# NiCu5 (C2/m): reaching a target density by varying the biaxial strain in the (001) plane

The question here is at which biaxial strain in the (001) plane the density of NiCu5 (C2/m) reaches 9.44 g/cm³, within 0.02 g/cm³. Calculations with LDA in CP2K 2026.2 answer it. Since the calculations can only be done at -2, -1, 0, +1 and +2 %, the question really comes down to which of these settings gets closest.

At 0 %, the starting point, the result is 9.57 g/cm³.

The current result is too high, and stretching a crystal usually lowers its density. Putting those two together, the next setting to try was +1 %. It gave 9.45 g/cm³.

This one is on target. With +1 %, the value comes out at 9.45 g/cm³, after two runs in total.